Screening crystals that contain aluminium for a target band gap

Sought is the one among 15 crystals that contain aluminium whose band gap equals 1.84 eV within 0.10 eV. Each candidate is calculated in turn with revTPSS using VASP. Structural relaxation preceded the calculations and was done with PBEsol.

The mean atomic mass, already known, is listed for each candidate below.

```
candidate     structure  mean atomic mass (u)
YSc2Al3N6            Cm                  28.7
Al5SbAs4             Cm                  55.6
Ti2Al5CoCuIr         Pm                  54.5
AlHg3            I4/mmm                 157.2
YSc2AlO6             R3                  30.2
LuAlIn2          P4/mmm                 107.9
La2AlRuO6        P4/mmm                  50.2
AlGaInSbN2           Cm                  60.2
YAl4N5             C2/m                  26.7
ScZnAlO4            R3m                  28.8
AlGaCu2O4         P-3m1                  36.0
AlGaInAs3            Cm                  72.7
ScAlBi2O6        P4/mmm                  58.6
Cr4AlSnC2         P-6m2                  47.2
AlGa2AsP2         I-4m2                  50.5
```

In earlier results for crystals that contain aluminium, those with a higher mean atomic mass were mostly the ones with a smaller band gap. This is used to pick the next candidate.

Starting with La2AlRuO6, the calculation gives 0.00 eV. For YAl4N5, chosen for its lower mean atomic mass of 26.7 u after a result that was too low, the calculation gives 1.80 eV. That is close enough to 1.84 eV, so the search stops after two runs.